At which biaxial strain in the (10-10) plane does the band gap of Al2GaN3 (P-3m1) reach 3.97 eV, within 0.05 eV? Calculations with G0W0@PBEsol in VASP answer this. The crystal structures had been relaxed with PBEsol before these calculations. The possible settings are 0, +1.2, +2.4 and +3.6 %. Values between them were not calculated.

The search starts at 0 %. This gives 4.34 eV. A result that is too high at an extreme setting leaves settings on one side only. The search therefore continued with +2.4 %. This run gave 3.65 eV. By a linear estimate, the target lies at about +1.3 %. The run is made at +1.2 %, the nearest possible setting. It yields 3.99 eV. This is within the tolerance, and the search ended.

Each run described above is listed below. The rows follow the order of the runs.

```
strain (%)  band gap (eV)
0                    4.34
2.4                  3.65
1.2                  3.99
```